The bulk modulus of crystals of space group P6_3/mmc and the search for a wanted value

Which of 9 crystals of space group P6_3/mmc has a bulk modulus of 20.6 GPa, within 4.0 GPa? To answer this, PBE calculations are run in the unnamed code on one candidate after another. Earlier calculations provide the mean nearest-neighbour distance of each candidate, and the table below summarises them.

```
candidate  mean nearest-neighbour distance (Å)
Sr3BAsO3                                  2.07
TaGe                                      2.56
CuScO2                                    1.91
InCuSe2                                   2.40
Na2Te                                     3.19
ScGa3C3                                   2.10
MgZn3                                     2.80
Ge                                        2.49
GaInO3                                    2.02
```

Earlier results suggest a useful rule for crystals of space group P6_3/mmc: where the mean nearest-neighbour distance is larger, the bulk modulus is mostly lower. The search followed this rule in choosing candidates. The first candidate is InCuSe2, and its bulk modulus comes out as 44.7 GPa. As this is above the target, the next candidate is TaGe, whose mean nearest-neighbour distance of 2.56 Å is larger. Its calculation yields 114.5 GPa. The calculation for TaGe departs from the expected trend and moves away from the target. This indicates that other factors besides the mean nearest-neighbour distance play a part. The search continues with the remaining candidates. Since the result lies above the target, the next candidate should have a larger mean nearest-neighbour distance. This is Na2Te, with 3.19 Å, and its calculation gives 20.5 GPa. The result agrees with the target of 20.6 GPa within the tolerance, and the search among the crystals ends here.